Heat capacity at 300 K search among crystals that contain rhodium

Which of 11 crystals that contain rhodium has a heat capacity at 300 K of 24.8 J/(K·mol of atoms) within 0.1 J/(K·mol of atoms)? Candidates calculated in turn with PBEsol using VASP 6.6.1.

From earlier calculations, mean nearest-neighbour distance is already available for each candidate:

| candidate | structure | mean nearest-neighbour distance (Å) |
|---|---|---|
| Cu3Rh | Cu3Au type | 2.570 |
| TaRh2Ir | P4/mmm | 2.723 |
| LiGa2Rh | Heusler | 2.594 |
| TaRh3 | Cu3Au type | 2.720 |
| LiMgRhSn | F-43m | 2.748 |
| Al2Cu3RhO6 | C2/m | 1.871 |
| Nb3Rh | Pm-3n | 2.628 |
| Sc2AgRh | P4/mmm | 2.841 |
| PtRhSi | half-Heusler | 2.426 |
| Li2InRh | F-43m | 2.695 |
| Al4NiRh3 | Im-3m | 2.557 |

Earlier results for crystals that contain rhodium show that a larger mean nearest-neighbour distance mostly goes with a higher heat capacity at 300 K. This guides the choice of candidates here. Li2InRh first. Result 22.7 J/(K·mol of atoms). To bring the result up, Sc2AgRh is calculated next, with a larger mean nearest-neighbour distance of 2.841 Å. It gives 24.8 J/(K·mol of atoms). This is the crystal sought. Search closed.